## Biaxial strain in the (100) plane as a means of setting the mean nearest-neighbour distance of SiSn (Pmma)

This page records a search for the biaxial strain in the (100) plane that brings the mean nearest-neighbour distance of SiSn (Pmma) to 2.4981 Å (tolerance 0.0020 Å), using PBEsol as implemented in GPAW. Runs can be carried out at -3.6, -2.4, -1.2 and 0 % and at no other settings.

At 0 %, the initial calculation yields 2.5099 Å.

The result up to this point is too high. Given that stretching a crystal usually moves its atoms apart, the setting −1.2 % is taken next, and it gives 2.4972 Å.

This result is close enough to the target, within the stated tolerance, and the search ends at this point.

By interpolation between the calculated points, the value 2.4981 Å corresponds to approximately −1.11 %.